For MnSe (rock salt), the lattice parameter c should reach 9.32 Å, give or take 0.01 Å. The setting varied is the pressure, and each run uses PBE in the unnamed plane-wave code. Runs are available only at the following settings: 0, 2, 4 and 6 GPa.

Starting at 6 GPa, the calculation gives 9.09 Å. At this point the value is too low. We know that pressure usually shortens the lattice parameters. Following that, the next choice is 4 GPa, and the result is 9.16 Å. A straight line through the last two runs reaches the target at about -0.6 GPa. The nearest available setting is 0 GPa, which gives 9.32 Å. That is within the tolerance of the target, so the search ends after three runs in total.